The aim is to find the biaxial strain in the (001) plane at which BeS2 (Cccm) has a mean nearest-neighbour distance of 2.1034 Å, within 0.0020 Å. Method: PBEsol in VASP. Calculations can be done at 0, +1.5, +3 and +4.5 % and at no other setting.

The first run, at 0 %, gives 2.0818 Å. So far the result is too low. Because stretching a crystal usually moves its atoms apart, the search moves to +1.5 %, which gives 2.0925 Å. A straight line through the two latest runs points to about +3.0 %. The run at +3 %, closest to it, gives 2.1040 Å. The result lies within the tolerance, so no further run is needed.